For InP (zinc blende), the question was at which share of P replaced by As its maximum zone-centre vibration frequency would equal 305.9 cm⁻¹, within 2.0 cm⁻¹. It was answered with MACE-MPA-0 calculations run in MACE 0.3.16. No runs were possible at settings other than 0, 25, 50, 75 and 100 %.

A first run was made at 0 %, giving 312.3 cm⁻¹. The value from the first run, made at the edge of the available settings, was too high. This left settings on one side only. 25 % came next and gave 305.6 cm⁻¹. The result matched the target of 305.9 cm⁻¹ within the tolerance, and no further runs were made.